# Finding the biaxial strain in the (0001) plane that gives MnB2 (P6/mmm) a set volume per atom

We want the biaxial strain in the (0001) plane at which the volume per atom of MnB2 (P6/mmm) reaches 7.456 Å³, within 0.030 Å³. PBEsol calculations in GPAW 26.7.0 answer this. Only a fixed set of settings is available: -3, -1.5, 0, +1.5 and +3 %.

We start at -3 %. The result is 7.214 Å³. Physics points the way here: stretching a crystal usually gives it more volume. With the value too low, we pick 0 %. The result is 7.462 Å³. This meets the target of 7.456 Å³. The search ends. An interpolation gives about -0.07 % for exactly 7.456 Å³.